The task here is to find the biaxial strain in the (0001) plane that brings the density of YBe2N2Cl (P-6m2) to 4.027 g/cm³, with a tolerance of 0.010 g/cm³. The answer comes from calculations with PET-OMat-S using UPET. Calculations are available only at the following settings: -1.6, -0.8, 0, +0.8 and +1.6 %.

The first run, at 0 %, gives 3.965 g/cm³.

The value so far is too low. Since stretching a crystal usually lowers its density, the next setting should lie on the side this indicates, so we try -1.6 %. It gives 4.088 g/cm³.

A straight line through the last two runs reaches the target at about -0.81 %. The nearest available setting is -0.8 %, which gives 4.026 g/cm³.

The result lies within the tolerance, so no further runs are needed.